We looked for a crystal with a maximum zone-centre phonon frequency without LO shift of 347.6 cm⁻¹, give or take 30.0 cm⁻¹, among 12 crystals of space group Cm. Candidates were calculated one by one with PET-OMat-S in UPET. The mean nearest-neighbour distance of every candidate is already known from earlier calculations:

```
candidate    mean nearest-neighbour distance (Å)
BeCdSeS                                    2.266
AlIn4Sb2As3                                2.648
AlWMo2N4                                   1.920
AlB2PN2                                    1.544
VGaSb4O10                                  1.905
SiGe5Sn6                                   2.598
W4MoSi7Ge3                                 2.621
Co3SiSn3                                   2.418
MgMnTeSe                                   2.799
YScAlN3                                    2.138
Si5Ge8Sn3                                  2.465
Y2Sc3InSb6                                 2.986
```

The choice is guided by earlier results for crystals of space group Cm, where the maximum zone-centre phonon frequency without LO shift is mostly lower when the mean nearest-neighbour distance is larger.

A first calculation for Y2Sc3InSb6 gives a maximum zone-centre phonon frequency without LO shift of 208.5 cm⁻¹.

The result is below the target, so the next candidate should have a smaller mean nearest-neighbour distance. MgMnTeSe, with 2.799 Å, comes out at 240.1 cm⁻¹.

Drawing a straight line through the last two points, the target should sit near a mean nearest-neighbour distance of 2.163 Å. YScAlN3 is nearest among those left, with 2.138 Å, and comes out at 679.2 cm⁻¹.

From the last two results, a straight line suggests a mean nearest-neighbour distance of roughly 2.637 Å. We try AlIn4Sb2As3 (2.648 Å), the nearest remaining, and get 316.4 cm⁻¹.

A straight line through the last two results puts the target at a mean nearest-neighbour distance of about 2.604 Å. Of the crystals left, SiGe5Sn6 comes nearest (2.598 Å) and gives 340.1 cm⁻¹.

That matches the target of 347.6 cm⁻¹, so the search ends here.